Which of 15 crystals of space group Im-3m has a density of 3.00 g/cm³, within 0.30 g/cm³? To find out, I calculated the density for one candidate at a time. I used PBE in VASP.

The following table gives the mean atomic mass of each candidate, which is already known.

```
candidate  mean atomic mass (u)
Hf3SnS4                   97.80
Cs3B                     102.39
Mg7Te                     37.22
Si2P3                     29.82
Pb4As                    180.74
Al3HgF4                   44.69
Pr4Hg                    152.85
Si3As                     39.79
Si7B                      25.93
NaY4Tl3                  123.97
BiH4                      42.60
Sn3Te                    120.93
Hg5O3                    131.37
Al4Ir                     60.03
GaS3                      41.48
```

Earlier results for crystals of space group Im-3m show a trend. Those with a higher mean atomic mass mostly have a higher density. We use this to guide the choice.

1. The first candidate is Al3HgF4. Its density comes out as 4.74 g/cm³.
2. The value lies above the target. A crystal with a lower mean atomic mass is therefore next. This is Si7B, at 25.93 u. The result is 3.17 g/cm³.

Si7B gives 3.17 g/cm³, which is close enough to 3.00 g/cm³. The whole search used two runs.